Which biaxial strain in the (001) plane gives Mg2ZnO3 (I4/mmm) a band gap of 4.58 eV, to within 0.01 eV? GLLB-SC runs in GPAW 26.7.0 settle this. The crystal structures were relaxed beforehand with PBEsol. Runs are possible only at the following settings: -1.6, 0, +0.8 and +1.6 %.

A first run at +0.8 % yields 4.55 eV. Since the value is too low and the direction is not yet known, the next run is at 0 %. It gives 4.52 eV. The last two runs give a linear estimate of about +1.60 %. At +1.6 %, the nearest available setting, the result is 4.58 eV. The run at +1.6 % gives 4.58 eV and meets the target. In all, three runs were needed.